## Finding a crystal with a set band gap among crystals that contain zinc

This part of the report searches 13 crystals that contain zinc for one with a band gap of 1.978 eV, within 0.070 eV, and the band gap of each candidate is calculated in turn with LDA in GPAW 26.7.0. For the structures, I used geometries that had been relaxed earlier with HSE06. The mean atomic mass of every candidate is already known and is listed in the table below.

```
candidate   structure  mean atomic mass (u)
Ba3ZnN2O       P4/mmm                    74
MgZnPbSe3        P3m1                    89
Zn2GaAgSe4      I-42m                    78
ZnSiSbAs           Pc                    73
Zn2AlAgSe4      I-42m                    73
ZnCN2            R-3m                    26
ZnSnAs2         I-42d                    83
ZnHgPbSe3        P3m1                   118
Mg2ZnAs2         P3m1                    53
ZnSiP2          I-42d                    39
ZnS          wurtzite                    49
ZnSnPbSe3        P3m1                   105
V2Zn2O7          C2/m                    31
```

For crystals that contain zinc, earlier results indicate that a higher mean atomic mass usually goes together with a smaller band gap. This helped in deciding which candidate to try.

I started with ZnSnAs2, and its band gap comes out as 0.000 eV.

The result is too low, which points to a lower mean atomic mass. The next candidate is therefore ZnCN2, with a mean atomic mass of 26 u, and it gives 1.984 eV.

That is within the tolerance, which identifies this crystal as the one being searched for.